# Matching a target change in volume per atom within a set of indium-doped crystals

Which of 10 indium-doped crystals has a change in volume per atom of 5.04 %, within 0.10 %? Candidates were calculated one after another with MACE-MPA-0 in MACE 0.3.16. The distance to the site's neighbours of each candidate, known from earlier calculations, is listed in the following table.

\begin{tabular}{lrrr}
\hline
candidate & crystal structure & defect & mean distance to neighbours (Å) \\
\hline
MgZn2S3 & R3m & In-doped, cell of 48 atoms & 2.502 \\
Si3Ge3N8 & P-6 & In-doped, cell of 28 atoms & 2.062 \\
HfTi3O8 & C222 & In-doped, cell of 36 atoms & 2.147 \\
CaSc2O4 & Cmcm & In-doped, cell of 42 atoms & 2.353 \\
TiN & rock salt & In-doped, cell of 32 atoms & 2.200 \\
SiGeSn & Cm & In-doped, cell of 24 atoms & 2.643 \\
Ta6SiGe & Pm-3 & In-doped, cell of 32 atoms & 2.956 \\
GePbB2O6 & R-3 & In-doped, cell of 40 atoms & 2.384 \\
SiC & wurtzite & In-doped, cell of 36 atoms & 2.142 \\
Ge2SiN4 & Cc & In-doped, cell of 28 atoms & 2.126 \\
\hline
\end{tabular}

For indium-doped crystals, earlier results indicate that the change in volume per atom is mostly smaller where the distance to the site's neighbours is larger. This served as a guide in the search.

The first candidate, In-doped CaSc2O4, gives a change in volume per atom of −0.22 %. Next, In-doped Si3Ge3N8 was chosen for its smaller distance to the site's neighbours of 2.062 Å, since the previous value was too low. It yields 5.09 %. This crystal is therefore the one sought, and the search ended after two runs.